Using LDA in VASP, the pressure was adjusted from run to run to bring the density of Hf5Nb3 (Pm) to 13.38 g/cm³, within 0.08 g/cm³. The available settings are limited to 0, 5, 10, 15 and 20 GPa.

A first calculation at 0 GPa returns 12.50 g/cm³. The current value is too low, and pressure raises the density. The search therefore continued with 10 GPa, which produced 13.36 g/cm³. This meets the target within the tolerance, and the search finished after two runs.